We want the biaxial strain in the (001) plane at which Sr2SnPbO6 (C2/m) has a density of 6.66 g/cm³, within 0.02 g/cm³. To find it, runs are made with PBE in VASP. Calculations can be run only at the following settings: 0, +1.5, +3 and +4.5 %.

A first calculation at 0 % yields 6.78 g/cm³. So far the result is too high. Given that stretching a crystal usually lowers its density, the setting on the side indicated is +1.5 %, and it yields 6.66 g/cm³. The result falls within the tolerance, so no further runs are needed. In all, two runs were made.